Share of S replaced by Se as a control on the lattice parameter a of TiS (NiAs type)

The aim is to find the share of S replaced by Se at which TiS (NiAs type) attains a lattice parameter a of 3.2183 Å, to within 0.0010 Å. Calculations with PET-OMAD-S in UPET provide the answer. We restrict the runs to 0, 4.17, 6.25 and 12.5 %, and no intermediate settings are computed.

At 0 %, the first calculation yields 3.2046 Å.

Because the opening run already sits at the end of the range and falls short of the target, the search can only continue in one direction. The next run uses 4.17 % and yields 3.2132 Å.

The linear estimate from the last two runs points to about 6.6 %. We run the nearest available setting, 6.25 %, and obtain 3.2178 Å.

This is within the tolerance of the target value, so the search ends.

The following table collects each run in turn, from first to last.

```
share replaced (%),a (Å)
0,3.2046
4.17,3.2132
6.25,3.2178
```